The question is at which pressure the density of Al2CoNi (P4/mmm) reaches 6.06 g/cm³, within 0.01 g/cm³, and PBE calculations in CP2K are used to find it. We can run the calculation at 0, 1.5, 3, 4.5 and 6 GPa and at no other setting.

A first calculation at 4.5 GPa comes out at 6.16 g/cm³. The value so far is too high, and since pressure raises the density, the next setting to try is 3 GPa, which gives 6.11 g/cm³. Following a linear estimate based on the last two runs, the target lies near 1.5 GPa. The nearest available choice, 1.5 GPa, gives 6.06 g/cm³. This is close enough to the target of 6.06 g/cm³, and the search ends after three runs.